For SiC (P3m1), what biaxial strain in the (0001) plane gives an in-plane stress of 3.4 GPa within 0.8 GPa? Calculations with PET-OMat-S, done in UPET 0.3.1, will tell us. Only a fixed set of settings is available for the runs, namely -1.5, -0.75, +0.75 and +1.5 %.

A first run at -1.5 % returns -8.7 GPa. The result so far is too low. Since more stretching needs more tensile stress, the next setting should lie on the side that corrects this, so we ran -0.75 %, which gave -4.1 GPa.

From a linear estimate based on the last two runs, about +0.47 % should reach the target. The closest setting available is +0.75 %, giving 3.5 GPa. That is close enough to the target of 3.4 GPa, and no further runs were needed. In total the search took three runs.